Using Quantum ESPRESSO with PBEsol, we search for the biaxial strain in the (11-20) plane at which the Young's modulus of GaAlN2 (R-3m) equals 458 GPa to within 4 GPa. Calculations can be run only at the settings -1, 0, +1 and +2 %.

We start with 0 % and obtain 432 GPa.

The value is below the target. With only one run we cannot yet tell the direction, so we try -1 % next, which gives 458 GPa. Since this falls within the tolerance, the search ends after two runs.